### Biaxial strain in the (010) plane as a control on the strain normal to the plane of LiGaAsCl (I2_12_12_1)

Our target is a strain normal to the plane of 1.55 % for LiGaAsCl (I2_12_12_1), within 0.20 %. We vary the biaxial strain in the (010) plane and calculate each setting with PBE in GPAW. The answer has to come from a fixed set of settings, because runs are possible only at -2, -1, +1 and +2 %.

Our first setting is +1 %. It gives -0.82 %. So far the result is too low. We know that a crystal that is stretched in a plane usually gets thinner across it. This points us to -2 %, and the run there gives 1.58 %. With this value inside the tolerance, the search is complete after two runs. An interpolation gives about -1.96 % as the setting for exactly 1.55 %.